# Picking from crystals that contain strontium by formation energy

The question now is which of 11 crystals that contain strontium has a formation energy of -0.358 eV/atom, to within 0.080 eV/atom. I calculate the formation energy with PBEsol in GPAW, one candidate at a time. For each candidate the mean nearest-neighbour distance is already available from earlier calculations. I list them here.

| candidate | mean nearest-neighbour distance (Å) |
|---|---|
| SrRh2P2 (I4/mmm) | 2.523 |
| SrScGeH (P-6m2) | 2.434 |
| SrPbPBr (Pmm2) | 2.809 |
| Ba3SrSn4O12 (Pmm2) | 2.185 |
| Sr2NiWO6 (Fm-3m) | 2.095 |
| SrPd2Ge2 (I4/mmm) | 2.678 |
| SrAlGa (P-6m2) | 2.844 |
| CsSrFe4As4 (C2/m) | 2.506 |
| SrAlSiH (P3m1) | 2.118 |
| Sr2MgWO6 (I4/m) | 2.068 |
| SrPt5 (P6/mmm) | 2.750 |

Earlier results for crystals that contain strontium show that those with a larger mean nearest-neighbour distance mostly have a higher formation energy. I use this to guide my choice. I start with SrScGeH, whose formation energy comes out at -0.602 eV/atom. Too low, then. I move to CsSrFe4As4, whose mean nearest-neighbour distance is larger at 2.506 Å, and get -0.386 eV/atom. This is near enough to -0.358 eV/atom, and I take this crystal as the one sought.